### Volume per atom of Ge5Sn (P2/m) as a function of biaxial strain in the (001) plane

For Ge5Sn (P2/m), the biaxial strain in the (001) plane that gives a volume per atom of 25.36 Å³ within 0.08 Å³ is determined with GFN1-xTB, using tblite. Only the settings -1.2, 0, +1.2 and +2.4 % are available for runs.

A first run is made at 0 % and gives 25.49 Å³. Because stretching a crystal usually gives it more volume, and the value so far is too high, the search was moved to −1.2 %. A value of 25.11 Å³ was found. The search ends without a setting being found. The results for −1.2 % and 0 %, which are neighbours among the available settings, enclose 25.36 Å³, yet both lie outside the tolerance. 0 % comes closest, at 25.49 Å³. By linear interpolation, 25.36 Å³ would be reached at about −0.4 %.